r2SCAN+D3(BJ)-ATM calculations in the unnamed plane-wave code are used to identify, among 12 crystals of four elements, a crystal whose mean nearest-neighbour distance equals 2.52 Å within 0.02 Å. One candidate is calculated at a time. Known values of the mean atomic mass are given for all candidates in the following table.

<table>
<tr><th>candidate</th><th>structure</th><th>mean atomic mass (u)</th></tr>
<tr><td>Sr2ZrTiO6</td><td>I4/m</td><td>41</td></tr>
<tr><td>CaZnC2O6</td><td>R-3</td><td>23</td></tr>
<tr><td>Al3InBAs5</td><td>R3m</td><td>58</td></tr>
<tr><td>Ga2In2Se3S</td><td>P3m1</td><td>80</td></tr>
<tr><td>Mg2VGaP4</td><td>I-4</td><td>37</td></tr>
<tr><td>NbCu3Se2S2</td><td>Cmm2</td><td>63</td></tr>
<tr><td>Ti2AlCuO6</td><td>R3</td><td>28</td></tr>
<tr><td>Zr3TiN4O2</td><td>Amm2</td><td>41</td></tr>
<tr><td>Hf2NbWO8</td><td>Cm</td><td>63</td></tr>
<tr><td>Mg3ZnSn2O8</td><td>R-3m</td><td>36</td></tr>
<tr><td>Sr2TaAlO6</td><td>Fm-3m</td><td>48</td></tr>
<tr><td>Al3GaP2N2</td><td>P3m1</td><td>30</td></tr>
</table>

Earlier results for crystals of four elements show that a higher mean atomic mass mostly goes with a larger mean nearest-neighbour distance, and this trend is used to guide the choice of candidates. Al3InBAs5 is calculated first and gives 2.36 Å. The result lies below the target, and the next candidate is therefore NbCu3Se2S2, whose mean atomic mass is higher at 63 u. A value of 2.35 Å is obtained. The value obtained for NbCu3Se2S2 does not follow the expected trend, suggesting that factors other than mean atomic mass play a role. Further candidates are calculated. A higher mean atomic mass is sought next because the value is too low, and Ga2In2Se3S, with a mean atomic mass of 80 u, gives 2.52 Å. Ga2In2Se3S gives 2.52 Å and thus meets the target, so no further candidates are calculated after three runs.